Identification of a crystal with a specified maximum zone-centre phonon frequency without LO shift among crystals of space group C2/m that contain oxygen

The aim is to identify, among 15 crystals of space group C2/m that contain oxygen, one with a maximum zone-centre phonon frequency without LO shift of 530.2 cm⁻¹ within 10.0 cm⁻¹. The candidates are calculated one after the other with SevenNet-0 in SevenNet 0.13.0. Values of the bulk modulus are available from earlier calculations for all candidates and are summarised in the following table.

```
candidate,bulk modulus (GPa)
Li2AlGaO4,126.4
TaNbRuO6,220.4
Cs2CuAuO2,15.9
LaScCu2O4,105.0
Ga2In2SiO8,152.8
Sr4IrSbO8,93.9
Li3Co2AgO6,84.2
SnPb2O6,78.2
Ti2SiGeO8,210.7
LaLuCu2O4,102.9
La2ScAlO6,158.4
NaBiO3,52.2
HfTi2WO8,193.1
LuNiAg2O4,102.0
Ca2LuRuO6,145.3
```

The choice is guided by a trend seen in earlier results for crystals of space group C2/m that contain oxygen: among them, a higher bulk modulus mostly goes with a higher maximum zone-centre phonon frequency without LO shift. The search begins with SnPb2O6, and its maximum zone-centre phonon frequency without LO shift is found to be 561.1 cm⁻¹. This result is too high, so a crystal with a lower bulk modulus is taken next: NaBiO3, with a bulk modulus of 52.2 GPa. It gives 529.0 cm⁻¹. This crystal meets the target of 530.2 cm⁻¹ within the tolerance and is thus the one that was sought. The search required two runs.